The aim is to find the biaxial strain in the (001) plane that gives Cd2SeS (P-4m2) a mean nearest-neighbour distance of 2.550 Å, within 0.001 Å. This is worked out with a series of calculations using Stillinger-Weber in LAMMPS. Results can be obtained for -2.4, -1.6, -0.8 and 0 % and nothing in between.

A first calculation at 0 % yields 2.559 Å. The value so far is too high. Since stretching a crystal usually moves its atoms apart, the next setting to try is -1.6 %, which gives 2.542 Å. Drawing a straight line through the last two results puts the target near -0.85 %. We take -0.8 %, the closest setting on offer, and get 2.550 Å. With this result inside the tolerance, the search is complete after three runs.